At what biaxial strain in the (0001) plane does the Fermi velocity of BiTe (R-3m) reach 11.118 ×10⁵ m/s, to within 0.008 ×10⁵ m/s? We answer this with calculations using PBE in FLEUR. The choice is restricted to -1, -0.5, 0, +0.5 and +1 %, since these are the only settings at which a run can be made.

Starting at 0 %, we find 11.101 ×10⁵ m/s. The value is too low, but from one run we cannot tell the direction. So we try +1 %, which gives 11.169 ×10⁵ m/s.

With the target between the values at 0 % and +1 %, the next setting is +0.5 %. There we find 11.141 ×10⁵ m/s. No available setting meets the tolerance. The neighbours 0 % and +0.5 % bracket 11.118 ×10⁵ m/s, yet both miss it by too much. The best we can offer is 0 %, which gives 11.101 ×10⁵ m/s. Interpolating linearly between them puts the target at roughly +0.21 %.